## K2PO3F (Pnma): finding the right strain along [100] under uniaxial stress for a target minimum direct gap

Task: tune the strain along [100] under uniaxial stress until K2PO3F (Pnma) has a minimum direct gap of 4.459 eV, within 0.006 eV. All runs are LDA in CP2K 2026.2. The structures used here were relaxed with r2SCAN first. The available settings are limited to -1.2, 0, +1.2 and +2.4 %, and the answer must be sought among these.

Starting point 0 %, result 4.420 eV. That falls short, but one run isn't enough to pick a direction. At −1.2 % we get 4.459 eV. This falls within the tolerance of the target, and the search ends after two runs.